**Locating the isotropic strain that yields a desired shortest interatomic distance for NaCl (rock salt)**

The aim is a shortest interatomic distance of 2.903 Å (tolerance 0.006 Å) for NaCl (rock salt), to be reached by varying the isotropic strain. Calculations use PBE in the unnamed code. Calculations are available only at -3, -2.5, -2, -1.5, -1, -0.5, 0, +0.5, +1, +1.5, +2, +2.5 and +3 %.

Starting from 0 %, the calculation gives 2.848 Å.

The value obtained so far is too low. It is known that stretching the lattice lengthens the bonds, so the search moves to +2 % and obtains 2.905 Å.

This lies within the tolerance, and the search ends after two runs.